# On the choice of share of Ni replaced by Pt that gives Ni2SiGe (P2_1/m) a desired density

The question here is at which share of Ni replaced by Pt the density of Ni2SiGe (P2_1/m) reaches 10.348 g/cm³, within 0.300 g/cm³, and calculations with optB88-vdW in SIESTA are used to answer it. Runs are possible at no settings other than 0, 25, 50, 75 and 100 %, so the question can be answered only to within the spacing of this set.

We begin at 75 %, where the calculation gives 11.133 g/cm³. Being too high, this calls for a change of setting, but its direction cannot be told from one run. A second run at 100 % gives 12.273 g/cm³.

Taking the last two results as lying on a straight line gives an estimate of about 58 % for the target. The closest setting available is 50 %, where the calculation gives 9.797 g/cm³. Between 50 % and 75 % there is no further setting to try, and neither of them brings the result within the tolerance of the target. The closest approach is that of 50 %, which gives 9.797 g/cm³. If the result varied linearly between the two, it would reach 10.348 g/cm³ at about 60 %.